Target: an elastic constant C13 of 44.1 GPa, within 1.0 GPa, from a pool of 10 crystals of space group P-4m2. Each run covers one candidate, using PBEsol in GPAW.

Known values of the volume per atom, taken from earlier calculations, are given for all candidates in the table.

\begin{tabular}{lr}
\hline
candidate & volume per atom (Å³) \\
\hline
CsKCdSe2 & 34.2 \\
AlBAs2 & 18.0 \\
NaMgCuTe2 & 27.1 \\
Ga3InAs4 & 24.2 \\
MgCdSe2 & 27.0 \\
Si3Ge & 20.8 \\
TiSnC2 & 14.4 \\
ScAlP2 & 22.9 \\
In3AuSb2Te2 & 33.4 \\
MgCdTe2 & 33.6 \\
\hline
\end{tabular}

Earlier results for crystals of space group P-4m2 show that those with a larger volume per atom mostly have a lower elastic constant C13. This guides the choice of candidates. Starting from NaMgCuTe2, the calculated elastic constant C13 is 28.2 GPa. Below target, so we choose a smaller volume per atom. ScAlP2 (22.9 Å³) gives 63.7 GPa. The linear estimate from the last two results is a volume per atom of about 25.2 Å³. Ga3InAs4, with 24.2 Å³, is nearest among those left and gives 47.5 GPa. Too high. Moving to a larger volume per atom, we try MgCdSe2 (27.0 Å³) and get 44.2 GPa. That matches the target of 44.1 GPa, and the search among crystals stops here.